Among 9 crystals that contain scandium, the aim was to find one with a Young's modulus of 154.0 GPa, within 5.0 GPa. Each candidate was calculated separately with PET-OMat-S in UPET. From earlier calculations, the volume per atom of every candidate was already known. These values are listed below.

| candidate | structure | volume per atom (Å³) |
|---|---|---|
| ScNbFe4 | P-6m2 | 13.586 |
| Sc4GaPt3 | R-3m | 18.327 |
| MgSc | CsCl type | 23.266 |
| MgSc4NiO8 | F-43m | 12.242 |
| ScMn2BiO6 | R3 | 12.207 |
| Sc3TlC | Pm-3m | 18.911 |
| YScAl2N4 | R3m | 10.754 |
| Sc2Al4GaBN8 | I-4m2 | 11.133 |
| Sc2CuAg | Heusler | 18.817 |

For crystals that contain scandium, earlier results had shown that a larger volume per atom mostly went with a lower Young's modulus. The next candidate was chosen with this in mind.

First, Sc4GaPt3 was calculated, giving a Young's modulus of 83.0 GPa. Since the result was below the target, I moved to a smaller volume per atom and took MgSc4NiO8 (12.242 Å³). This gave 167.6 GPa. A linear estimate based on the last two results gave a volume per atom of about 13.220 Å³. The closest remaining candidate, ScNbFe4 at 13.586 Å³, gave 157.7 GPa. This matched the target of 154.0 GPa, and the search was stopped.